A survey of cadmium-doped crystals for a chosen maximum gap near the Fermi level

We seek, among 8 cadmium-doped crystals, a crystal whose maximum gap near the Fermi level equals 0.9 eV to within 0.1 eV, calculating the maximum gap near the Fermi level of each candidate in turn with the unnamed plane-wave code using PBE+D3(BJ).

The table below lists the distance to the site's neighbours of each candidate, taken from earlier calculations.

| candidate | crystal structure | defect | mean distance to neighbours (Å) |
|---|---|---|---|
| GaInSe2 | Pm | Cd-doped, cell of 32 atoms | 2.66 |
| GaIn3Se4 | Cm | Cd-doped, +1% biaxial strain in the (10-10) plane, cell of 32 atoms | 2.68 |
| GaInS2 | R3m | Cd-doped, cell of 28 atoms | 2.54 |
| Ga3InS4 | P3m1 | Cd-doped, cell of 32 atoms | 2.52 |
| GaIn2Se3 | P1 | Cd-doped, cell of 36 atoms | 2.67 |
| Ga3InSe4 | P3m1 | Cd-doped, cell of 32 atoms | 2.61 |
| Ga3InSe3S | P3m1 | Cd-doped, cell of 32 atoms | 2.61 |
| Al8Se5S3 | Pm | Cd-doped, cell of 32 atoms | 2.61 |

Earlier results for cadmium-doped crystals point to a common trend: where the distance to the site's neighbours is larger, the maximum gap near the Fermi level is mostly smaller. This relation guided the choice of candidates.

Calculated first, Cd-doped GaInSe2 has a maximum gap near the Fermi level of 0.3 eV. Since the target is undershot, the next candidate is Cd-doped GaInS2, whose distance to the site's neighbours is smaller at 2.54 Å, and it returns 0.7 eV. The value lies below the target, which points to a candidate whose distance to the site's neighbours is smaller. For Cd-doped Ga3InS4, with 2.52 Å, the result is 1.0 eV. This crystal is therefore the one that was sought, and the search ended there.